Search among crystals that contain indium for a crystal with a prescribed formation energy

The search concerned 11 crystals that contain indium. A formation energy of −0.41 eV/atom, with a tolerance of 0.05 eV/atom, was to be found, and the candidates were calculated one at a time at the LDA level with Quantum ESPRESSO.

From earlier calculations, the following values of volume per atom are available for the candidates.

```
candidate	volume per atom (Å³)
AlInTe2 (I4/mcm)	27.9
In2Pd8Se (P4/mmm)	15.5
Sc3In2N5 (Immm)	11.4
ScAlInN3 (P3m1)	10.4
In2SbAs (P-4m2)	30.3
In3P2N (P3m1)	21.1
ScAlInN3 (C2/m)	10.6
In2HgSe4 (I-4)	27.0
Sc3AlInN5 (R3m)	10.6
In2CdTe4 (I-4)	33.0
InAlN2 (P3m1)	12.6
```

The selection is guided by earlier results for crystals that contain indium, in which a larger volume per atom mostly went with a higher formation energy.

For InAlN2, calculated first, the result was −0.85 eV/atom. A result below the target was obtained, so In3P2N was selected, having a larger volume per atom of 21.1 Å³. The calculation gave −0.05 eV/atom. A linear estimate from the last two results placed the target at a volume per atom of about 17.3 Å³. The nearest candidate left was In2Pd8Se (15.5 Å³), which gave −0.43 eV/atom. This crystal is therefore the one that was sought, and the search is ended.